The aim is to find the biaxial strain in the (001) plane at which the minimum direct gap of SiO2 (rutile) reaches 5.527 eV, to within 0.030 eV. This is answered with PBEsol calculations in the unnamed plane-wave code. Only the settings -2, -1, 0, +1 and +2 % are available for these runs.

Run one is made at 0 % and gives 5.354 eV. The value is too low. With only one point there is no indication of direction, so a second run follows at +2 %, giving 5.051 eV.

The last two points, joined by a straight line, meet the target at around -1.1 %. Taking the nearest available setting, -1 %, the result is 5.525 eV. That lies within tolerance of the target of 5.527 eV, and the search stops after three runs.